# Finding the share of As replaced by Sb that sets the lattice parameter a of InAs (zinc blende)

Here the share of As replaced by Sb is varied until the lattice parameter a of InAs (zinc blende) lies within 0.02 Å of 6.54 Å. Every run uses PBE and the program VASP 6.6.1. We are restricted to the settings 0, 25, 50, 75 and 100 %, since runs are possible at these and at no others.

At 25 % the calculation gives 6.30 Å.
This is too low, and a single run cannot tell us which way to go, so a second run is made at 75 %. It gives 6.53 Å.
We are within the tolerance, so the search is complete.